The question is at which biaxial strain in the (001) plane the density of AlIn2SbP2 (Imm2) comes to 4.526 g/cm³, within 0.005 g/cm³. The runs use MACE-MPA-0 in MACE. The choice of setting is limited to -3, -2, -1 and 0 %.

The first run, at 0 %, gives 4.458 g/cm³. Result so far: too low. From physics, stretching a crystal usually lowers its density. The search therefore continues with -2 %, which gives 4.529 g/cm³. This matches 4.526 g/cm³ within the tolerance. The search stops after two runs.